So here's the problem: for KCl (rock salt), what share of Cl replaced by I gives a density of 2.861 g/cm³, to within 0.060 g/cm³? We'll work it out with PBEsol calculations in CP2K. Runs exist for 0, 25, 50, 75 and 100 %. Those are the only settings we can pick from.

Our first setting is 0 %, and it gives 2.007 g/cm³.
So the opening run was at the edge of the range, and it gave too low a value. There is no room to go further out, which means every remaining candidate is on one side. We take 25 % next and get 2.326 g/cm³.
If we draw a straight line through the last two runs, it reaches the target at about 67 %. The nearest setting we can use is 75 %, and that gives 2.891 g/cm³.
This is close enough to the target of 2.861 g/cm³, and we can stop.